Goal: find the biaxial strain in the (001) plane at which GaP (zinc blende) has an in-plane stress of -3.68 GPa (±0.40 GPa). All runs used r2SCAN in VASP. Runs are only available at -2.4, -1.2, +1.2 and +2.4 %.

First run at +1.2 %, result 1.76 GPa. So far the result is too high. Because more stretching needs more tensile stress, the setting moves to -1.2 %, which gives -1.89 GPa. The last two runs, joined by a straight line, put the target near -2.4 %. The closest available, -2.4 %, gives -3.92 GPa. That is close enough, so the search stops after three runs.

Full list of runs, in the order in which they were done:

```
strain (%),in-plane stress (GPa)
1.2,1.76
-1.2,-1.89
-2.4,-3.92
```